A wanted band gap among crystals of space group R3

Among 10 crystals of space group R3, we seek one whose band gap is 4.7 eV, to within 0.1 eV. Runs in Quantum ESPRESSO with PBE give the band gap candidate by candidate. The table lists the formation energy of every candidate, taken from earlier calculations.

```
candidate,formation energy (eV/atom)
LaYCr2O6,-2.76
Sc2Al3GaIn2O12,-2.56
Hf6W6Bi3Sb,0.30
KNaSb2O6,-1.56
LaRuBi2O6,-1.50
NbAgWO6,-1.97
Lu2ScAlO6,-3.39
Al3GaIn4O12,-2.04
LaYScSbO6,-2.80
Ti2FeRuO6,-2.06
```

For crystals of space group R3, earlier results link a higher formation energy to a smaller band gap in most cases. The search uses this to pick candidates.

We start with KNaSb2O6. Its band gap comes out as 2.6 eV. That is too low, so the next candidate has a lower formation energy: LaYScSbO6, at -2.80 eV/atom. It gives 3.0 eV. The value is too low. Next comes Lu2ScAlO6, with a lower formation energy of -3.39 eV/atom, and it gives 4.8 eV. This crystal is the one the search looks for, and the search ends after three runs.